Target lattice parameter a of TaWMo2P4 (Pmm2): determination of the share of P replaced by B

Calculations with PBEsol in Quantum ESPRESSO determine the share of P replaced by B at which the lattice parameter a of TaWMo2P4 (Pmm2) comes to 3.1571 Å, within 0.0020 Å. The choice of setting is restricted to 0, 6.25, 12.5 and 25 %.

A first run at 0 % yields 3.2058 Å. Since the first run, at an extreme setting, came out too high, only the settings on one side remain. Setting 12.5 % follows and gives 3.1883 Å. The last step fell short in the right direction, so 25 %, further on, comes next: 3.1570 Å. The target 3.1571 Å is met within the tolerance, which ends the search after three runs.